Among 8 crystals of space group Cmc2_1, I look for one whose electronic permittivity is 4.74 within 0.10. Each candidate gets its own r2SCAN calculation in the unnamed plane-wave code. The band gap of each candidate is known from earlier calculations and is listed below.

| candidate | band gap (eV) |
|---|---|
| YTaO4 | 4.12 |
| Ge2N2O | 3.39 |
| Li2SiO3 | 6.07 |
| B3Sb2P | 1.11 |
| ScTaO4 | 4.15 |
| LaTaO4 | 3.88 |
| ZnCd2Te3 | 1.37 |
| MgZrTiO5 | 3.74 |

For crystals of space group Cmc2_1, earlier results link a larger band gap to a lower value of electronic permittivity in most cases. I pick candidates with this in mind.

For B3Sb2P, the first candidate, the electronic permittivity comes out as 10.50. Too high, so I move to a larger band gap and pick ScTaO4 (4.15 eV). The result is 4.54. From the last two results, a linear estimate puts the target at a band gap of about 4.05 eV. Among the remaining crystals, YTaO4 is closest with 4.12 eV. It gives 4.42. With YTaO4 the result went the wrong way, which shows that the band gap is not the only factor. I carry on. With the result too low, we chose LaTaO4, whose band gap of 3.88 eV was smaller. Its calculation gave 4.69. The result lies within the tolerance, so this crystal is the one sought.